Calculations with LDA, run in the unnamed code, are used to find the uniaxial strain along z that brings the energy above the undeformed crystal of CsPbCl3 (cubic perovskite) to 1.0 meV/atom, allowing 0.3 meV/atom either way. Any answer has to come from a short list, since runs are available at +0.6, +1.2, +1.8, +2.4 and +3 % and nowhere in between.

At +2.4 %, the starting point, the result is 3.9 meV/atom.

So far the value is too high. Since the energy rises as the crystal is deformed further, the next setting to try is +1.2 %, which gives 1.0 meV/atom.

Close enough to the target of 1.0 meV/atom, that result ends the search.